# The pressure at which H4C9N2O (C2/m) reaches a chosen lattice parameter a

The lattice parameter a of H4C9N2O (C2/m) depends on the pressure, and the task is to find the setting at which it equals 10.3372 Å within 0.0200 Å. All calculations use rVV10 in the unnamed code. It should be kept in mind that the runs are restricted to the settings 0, 1, 2 and 4 GPa.

The first calculation, at 2 GPa, gives 10.0939 Å. So far the value is too low. Since pressure usually shortens the lattice parameters, the next setting should lie on the side that corrects this, and 1 GPa was chosen. It gave 10.1866 Å. A straight line through the last two results reaches the target at about -0.6 GPa. The nearest available setting is 0 GPa, which gives 10.3238 Å. This result lies close enough to the target, so no further runs are needed.